Choosing the biaxial strain in its plane that gives PtSn2Se5S (single layer) a target film height

We want the biaxial strain in its plane that brings the film height of PtSn2Se5S (single layer) to 3.145 Å, with a tolerance of 0.006 Å. To find it, we run calculations with PBEsol in VASP 6.6.1 at several settings. For this exercise, a calculation can be done at 0, +1.5, +3 and +4.5 %, but not in between or beyond these values.

The first run, at +4.5 %, gives 3.100 Å. We began at one end of the range and got a value below the target. The search can only continue in one direction now. Trying +1.5 % gives 3.185 Å. Using a linear estimate through the last two points gives about +2.9 %. The nearest setting is +3 %, and there the value is 3.144 Å. This meets the target of 3.145 Å within the tolerance, which took three runs in all.

Here is the complete list of runs, in the order in which they were done.

| strain (%) | height (Å) |
|---|---|
| 4.5 | 3.100 |
| 1.5 | 3.185 |
| 3 | 3.144 |